### The volume per atom of RbHf2GaO6 (P4/mmm) as a function of biaxial strain in the (110) plane

We look for the biaxial strain in the (110) plane at which the volume per atom of RbHf2GaO6 (P4/mmm) reaches 15.04 Å³, within 0.05 Å³, using r2SCAN in VASP 6.6.1. The available settings are 0, +1.5, +3 and +4.5 %, and runs are limited to these.

First, at 0 %: 14.41 Å³. So far the result is too low. Given that stretching a crystal usually gives it more volume, +1.5 % is the natural next step, and it gives 14.72 Å³. Linearly, the last two runs point to about +3.0 %. Running at +3 %, the nearest available, yields 15.04 Å³. This lies within the tolerance of the target, so the search ends after three runs.